At which biaxial strain in the (001) plane does In2Au (antifluorite) attain a mean nearest-neighbour distance of 2.8402 Å within 0.0009 Å? I address this question with PBEsol in VASP. Only the settings -1, -0.5, 0, +0.5 and +1 % could be computed, so the answer has to be chosen from among them.

The initial run at 0 % gives a value of 2.8304 Å. At this point my result was too low. It is known that stretching a crystal usually moves its atoms apart, so the next setting I chose was +0.5 %, and it yielded 2.8351 Å. Following a straight line through the last two runs, the target should lie near +1.04 %. The nearest available setting, +1 %, gives 2.8399 Å. This is close enough to 2.8402 Å to meet the tolerance, and I stopped there.